The aim here is to find the pressure at which ZnSiN2 (P3m1) has a minimum direct gap of 0.679 eV, give or take 0.010 eV, using calculations with PBEsol in FLEUR. Each structure had first been relaxed with PBE, a separate method from that used for the calculations themselves. Only certain settings are open to the calculations here, namely 0, 3, 6 and 9 GPa.

A first calculation at 9 GPa comes out at 0.833 eV. The search began at an extreme setting, and the result came out too high. That leaves settings on one side only. Trying 3 GPa next gives 0.682 eV. This falls within the tolerance of the target, and the search ends after two runs.